**Pressure and the Fermi velocity of Pd (fcc)**

We search for the pressure that brings the Fermi velocity of Pd (fcc) to 3.03 ×10⁵ m/s within 0.01 ×10⁵ m/s, using r2SCAN in VASP 6.6.1. We can run calculations only at 0, 1.5, 3, 4.5 and 6 GPa.

Starting at 3 GPa, the result is 2.98 ×10⁵ m/s. That lies below the target. One run cannot show which way to move, so the next run goes to 6 GPa and gives 3.03 ×10⁵ m/s. This is close enough to 3.03 ×10⁵ m/s to meet the tolerance, so no further runs follow.